We're looking among 11 crystals that contain indium for one with an effective electron mass of 0.62 mₑ, to within 0.02 mₑ. We work through them one by one, using PBEsol in VASP. The table below collects the minimum direct gap of the candidates, as found in earlier calculations.

```
candidate,minimum direct gap (eV)
Al3In2SbAs4 (R3m),0.28
AlGa2In3N6 (Cm),0.68
K3InF6 (Fm-3m),5.36
GaIn4P5 (Imm2),0.68
AlGa4In3N8 (Pm),0.76
ScInCu2O4 (P312),1.27
Al3Ga2InSb6 (Pm),0.56
Y2ScInN4 (R3m),1.42
TaInO4 (Cmmm),2.44
Lu2ScInN4 (I-4m2),0.54
AlInO3 (I4/mcm),0.82
```

So to pick the next candidate, we lean on what earlier results show for crystals that contain indium: those with a larger minimum direct gap mostly have a larger effective electron mass. Our first calculation is for Al3In2SbAs4, and it gives 0.04 mₑ. Since the result is below the target, we pick TaInO4 with its larger minimum direct gap of 2.44 eV. That gives 0.63 mₑ. So the search stops here: this crystal is the one, found after two runs.